The aim of this search is to find the biaxial strain in the (11-20) plane at which the in-plane stress of Mg2In2O5 (P6_3/mmc) reaches 3.6 GPa, within 0.3 GPa. Each run is a PET-MAD-S 1.6 calculation in UPET. Runs are available only at the following settings: -2, -1, +1 and +2 %.

At −1 %, the first calculation gives −1.7 GPa. The current result is too low. Since more stretching needs more tensile stress, the next setting is chosen on the side that corrects this, which is +2 %. It gives 3.6 GPa. That is close enough to the target of 3.6 GPa, and the search stops after two runs.